### Biaxial strain in the (001) plane as a control parameter for the mean nearest-neighbour distance of CuO (P4_2/mmc)

The aim here is to find the biaxial strain in the (001) plane at which the mean nearest-neighbour distance of CuO (P4_2/mmc) equals 1.9520 Å to within 0.0010 Å. The calculations use MACE-MPA-0 as implemented in MACE 0.3.16. Calculations are available only at -1.5, 0, +1.5 and +3 %.

The initial run is made at 0 % and gives 1.9591 Å.

It is known that stretching a crystal usually moves its atoms apart. Given a result that is too high, the search continued with -1.5 %, which gave 1.9517 Å. With this result inside the tolerance, the search is complete.